Calculations with PET-MAD-S 1.6 in UPET were run to find the biaxial strain in the (001) plane that brought the volume per atom of Al3GaBi4 (P-43m) to 32.27 Å³ within 0.03 Å³. Only the settings -1, -0.5, 0, +0.5 and +1 % were available for runs.

The starting point was 0 %. The result was 32.35 Å³.

Because stretching a crystal usually gives it more volume, and because the value so far was too high, the search continued with -0.5 %. This run gave 32.18 Å³.

Between the neighbouring settings -0.5 % and 0 % the result crossed 32.27 Å³, but no available setting came within the tolerance. The best result was 32.35 Å³, from 0 %. A linear estimate placed the crossing near -0.24 %.